Finding the share of As replaced by P that gives ThAsTe (P4/nmm) the wanted density

For ThAsTe (P4/nmm), the task is to tune the share of As replaced by P until the density is 8.943 g/cm³ to within 0.030 g/cm³. The calculations were done with PBEsol in the unnamed plane-wave code. We can only run at 0, 25, 50, 75 and 100 %, which means the closest match among those is the best we can report.

The first setting tried is 100 %, which gives 8.533 g/cm³. Since the first run used an extreme setting and its value was too low, the search can only move one way from there. The next run, with 75 %, gave 8.678 g/cm³.

A straight-line fit to the last two runs points to about 29 %. The nearest setting is 25 %, with a result of 8.963 g/cm³. That's within the tolerance, so the search is done.